# Reaching a chosen volume per atom in Ca4Al6O13 (I-43m) by adjusting the share of Ca replaced by Sr

Using Quantum ESPRESSO at the PBEsol level, we search for the share of Ca replaced by Sr that brings the volume per atom of Ca4Al6O13 (I-43m) to 16.103 Å³ within 0.070 Å³. The accessible settings are limited to 0, 25, 50, 75 and 100 %.

Initially, at 50 %, the value is 15.446 Å³. Below target after one run, the search continues at 0 %, with a result of 14.780 Å³. Linear estimation from the last two points suggests about 99 %, so 100 % is run next, yielding 16.151 Å³. Agreement with the target of 16.103 Å³ is within the tolerance, which concludes the search after three runs.

Below, the runs appear in the order in which they were made.

```
share replaced (%)  volume per atom (Å³)
50                                15.446
0                                 14.780
100                               16.151
```